We calculate the ionisation energy of 12 films with (100) faces with PBE in GPAW, one candidate at a time, until one comes within 0.1 eV of 5.3 eV. Here is the mean nearest-neighbour distance for each candidate, as found in earlier calculations.

```
candidate       crystal structure    film  mean nearest-neighbour distance (Å)
ZrHfO4(100)                  Cmmm  10.3 Å                               2.0347
ZrGeO4(100)                  Cmmm   9.9 Å                               1.9249
TiO2(100)                  rutile  13.9 Å                               1.8785
Sr2ZrTiO6(100)               I4/m  11.4 Å                               2.0587
Nb2O5(100)                   C2/m   6.5 Å                               1.8540
GeSe2(100)                   Fdd2   6.9 Å                               2.3531
GaB2As3(100)                 Imm2   5.4 Å                               2.1389
K2S3(100)                  Cmc2_1   7.3 Å                               2.5120
YTaO4(100)                  I-4m2   4.0 Å                               1.9683
SrI2(100)                    Pnma  12.6 Å                               3.3411
Sc2GeTe4(100)               I-4m2   5.9 Å                               2.7834
ZnCd2Se3(100)               I-4m2   4.3 Å                               2.5052
```

For films with (100) faces, earlier calculations suggest that as mean nearest-neighbour distance rises, ionisation energy tends to fall. The choice of the next candidate follows this trend.

To begin, we calculate K2S3(100) and obtain 4.6 eV.

That is too low, so we move to a crystal with a smaller mean nearest-neighbour distance: Sr2ZrTiO6(100), at 2.0587 Å. It gives 6.0 eV.

Going by a straight line through the last two points, the target should sit at a mean nearest-neighbour distance of about 2.2854 Å. The best match still available is GeSe2(100), with 2.3531 Å. Its result is 5.4 eV.

Since the value is within the tolerance, this is the crystal the search was meant to find.